To find the pressure at which the Fermi velocity of AlNi (CsCl type) comes to 7.682 ×10⁵ m/s, give or take 0.007 ×10⁵ m/s, I did a series of r2SCAN runs in the unnamed plane-wave code. The only settings available for runs are 0, 1.5, 3 and 6 GPa.

I began with 0 GPa and got 7.550 ×10⁵ m/s.

Since the starting setting was already an extreme one and the result was too low, I could only move in one direction. The next run, with 1.5 GPa, gives 7.584 ×10⁵ m/s.

From a linear estimate over the last two runs, the target should be near 5.8 GPa. The nearest setting I can use is 6 GPa: 7.682 ×10⁵ m/s.

That meets the target: 6 GPa, with 7.682 ×10⁵ m/s, after three runs.